The question considered is which pressure brings the lattice parameter c of Si3Ge3PbC (R3m) to 9.4679 Å, with a tolerance of 0.0090 Å. It is answered by r2SCAN calculations in GPAW. Results exist for the settings 0, 1.5, 3 and 6 GPa only. Intermediate settings were not computed.

Starting at 0 GPa, the value obtained is 9.5719 Å. As pressure usually shortens the lattice parameters, and the value obtained so far was too high, the search continued with 1.5 GPa. The result was 9.5209 Å.

A straight line through the last two runs reaches the target at about 3.1 GPa. The nearest available setting is 3 GPa, which gives 9.4730 Å. With this result the target of 9.4679 Å is met within the tolerance, and the search ends.